# Which biaxial strain in its plane brings the band gap of Hf2TiS6 (single layer) to a set value

For Hf2TiS6 (single layer), the band gap is to be brought to 0.707 eV, within 0.004 eV, by choosing the biaxial strain in its plane. Calculations with vdW-DF in SIESTA 5.4.2 at different settings settle the question. Calculations are available only at -0.5, 0, +0.5 and +1 %, so the answer has to be chosen from among these settings.

The first run, at 0 %, gives 0.678 eV.

The result falls short of the target, and one run cannot tell us which way to go. A second run at +0.5 % gives 0.707 eV.

This meets the target of 0.707 eV within the tolerance, which ends the search.